This part of the report searches for the pressure that gives NbInS4 (Cmmm) a change in volume per atom of -6.727 %, within 0.400 %, based on calculations with PBE in VASP. Only the settings 2, 4, 6 and 8 GPa were available for the runs.

At 4 GPa, the first calculation gives -5.746 %. Since the value is too high and a single run cannot tell which direction to move in, a second run at 8 GPa was needed, and it gives -9.613 %. With the target between the results for 4 GPa and 8 GPa, the setting 6 GPa, which lies between these two, was tried next and gives -7.812 %. Neither 4 GPa nor 6 GPa meets the tolerance, although the target of -6.727 % lies between their results and the two settings are neighbours. The closest result is -5.746 %, from 4 GPa. Drawing a straight line between both results gives about 4.9 GPa for the target.